Using r2SCAN in VASP, we will calculate the volume per atom of 12 crystals that contain gallium one by one until we find one at 12.3 Å³, allowing a deviation of 0.6 Å³. Before starting, here is the mean atomic mass of each candidate, which is already known.

| candidate | structure | mean atomic mass (u) |
|---|---|---|
| GaMo2C | P6_3/mmc | 68.41 |
| Ga2InSb3 | P6_3mc | 103.26 |
| GaN | wurtzite | 41.87 |
| GaIn3SbAs2P | Pm | 89.60 |
| AlGa2In3P6 | Cm | 58.06 |
| Ga6Sb5As | Cm | 91.84 |
| Ti3Ga | P6_3/mmc | 53.33 |
| GaInS2 | I4/mcm | 62.17 |
| Zr10AlGaSb6 | P-31m | 96.64 |
| AlGaIn3As4P | Cm | 77.18 |
| GaAg | CsCl type | 88.80 |
| Sc3Al3Ga2N8 | P3m1 | 29.21 |

Since earlier results for crystals that contain gallium show that a higher mean atomic mass mostly comes with a larger volume per atom, the mean atomic mass gives us a hint about where to look.

First on the list is GaMo2C, which gives a volume per atom of 13.3 Å³.

Because the result is too high, we choose GaInS2, whose mean atomic mass of 62.17 u is lower. Its result is 22.9 Å³.

The result for GaInS2 moved away from the target, against the rule of thumb. So mean atomic mass is not all that counts, and the search continues. Because the result is too high, we choose Sc3Al3Ga2N8, whose mean atomic mass of 29.21 u is lower. Its result is 12.2 Å³.

This crystal matches the target, which ends the search after three runs.